# Searching crystals of two elements for a given density

Which of 14 crystals of two elements has a density of 3.32 g/cm³, within 0.40 g/cm³? The density was calculated for one candidate at a time with CHGNet 0.3.0 in the chgnet package.

The table below lists the mean atomic mass of each candidate, which is already known.

| candidate | mean atomic mass (u) |
|---|---|
| Hf3Ge2 (P4/mbm) | 136.15 |
| ZnO (wurtzite) | 40.69 |
| Mg2Ni (antifluorite) | 35.77 |
| ZrO2 (P2_1/c) | 41.07 |
| ScRu (CsCl type) | 73.01 |
| WMo2 (Fmmm) | 125.25 |
| Rb2Te (antifluorite) | 99.51 |
| HfCo (CsCl type) | 118.71 |
| Si15Ge (P3m1) | 30.87 |
| Ga2O3 (R3m) | 37.49 |
| Nb4N3 (I4/mmm) | 59.09 |
| TiAl (P4/mmm) | 37.42 |
| WSn2 (P6_422) | 140.42 |
| BaCd (CsCl type) | 124.87 |

In earlier results for crystals of two elements, crystals with a higher mean atomic mass have mostly shown a higher density. This observation is used to choose among the candidates.

1. The search begins with Si15Ge, which gives 2.49 g/cm³.
2. To raise the result, a candidate with a higher mean atomic mass is needed. ZnO, at 40.69 u, gives 5.45 g/cm³.
3. The last two results define a straight line. It reaches the target at a mean atomic mass of about 33.62 u. Among those left, Mg2Ni is closest, at 35.77 u, and gives 3.09 g/cm³.

The result falls within the tolerance, so this crystal is the one that was looked for, and the search ends after three runs.